The question was at which share of Ge replaced by Sn the lattice parameter a of SiGe3O8 (P2/m) would come to 4.4502 Å, with a tolerance of 0.0200 Å. Calculations with MACE-MPA-0 in MACE were used to answer it. Runs could be carried out only at 0, 33.3, 66.7 and 100 %.

We started at 66.7 %, which gave 4.6016 Å.

The value was above the target. Since a single run gave no direction, we tried 33.3 % next, which gave 4.5026 Å.

A straight line through the last two runs reached the target at about 16 %. The nearest available setting was 0 %, which gave 4.4183 Å.

Both 0 % and 33.3 % were run, and their results bracketed 4.4502 Å without either falling inside the tolerance. The nearer one was 0 %, which gave 4.4183 Å. Joining the two results by a straight line suggested that the target would be met at about 13 %.